Among 11 crystals of space group Immm, we looked for a density of 5.63 g/cm³, within 0.30 g/cm³. The density was computed with PBE in the unnamed code for one candidate at a time. The table gives the mean atomic mass, known beforehand for all candidates.

```
candidate  mean atomic mass (u)
VAl3F                     30.18
RbBr                      82.69
Mg2GeN                    33.81
TiSi2                     34.68
MgCdSeS2                  55.96
Li                         6.94
SiC2                      17.37
Ba                       137.33
HfTi2Ge3                  82.02
PdRu2B4                   50.26
Hf2B2O                    78.92
```

Among crystals of space group Immm, a higher mean atomic mass mostly goes with a higher density, according to earlier results. This trend guided the search. The first candidate is Hf2B2O. Its density is 10.44 g/cm³. The value is too high. The next candidate, Li, has a lower mean atomic mass of 6.94 u and gives 0.57 g/cm³. A straight line through the last two results puts the target at a mean atomic mass of about 43.84 u. Of the remaining candidates, PdRu2B4 comes nearest (50.26 u). It gives 8.70 g/cm³. The linear estimate for the mean atomic mass is 33.90 u. Among those left, Mg2GeN is closest, at 33.81 u. Its value is 3.40 g/cm³. A linear estimate places the target near a mean atomic mass of 40.73 u. The closest remaining candidate is TiSi2, with 34.68 u, which gives 4.01 g/cm³. The search ends here with no result. The mean atomic mass sought lies between 34.68 u and 50.26 u, as follows from the computed values and the search rule. None of the uncomputed candidates falls in this window. The closest result remains that of TiSi2, at 4.01 g/cm³, against a target of 5.63 g/cm³.